**Choosing the biaxial strain in the (0001) plane at which HfSnSe4 (P-3m1) attains a required minimum direct gap**

This section looks for the biaxial strain in the (0001) plane at which the minimum direct gap of HfSnSe4 (P-3m1) comes to 1.080 eV (to within 0.008 eV). The calculations use optB88-vdW in SIESTA. The crystal structures had been relaxed beforehand with another method, PBE+D3(BJ). Only the settings -1.6, -0.8, 0, +0.8 and +1.6 % are available for calculation.

A first calculation at 0 % yields 1.010 eV. The result falls short of the target, but it does not tell us which way to go. A second run at −1.6 % gives 0.919 eV. From the last two runs, a linear estimate places the target near +1.23 %. The run at +1.6 %, the nearest available, yields 1.080 eV. The result falls within the tolerance, so no further runs are needed. In all, three runs were made.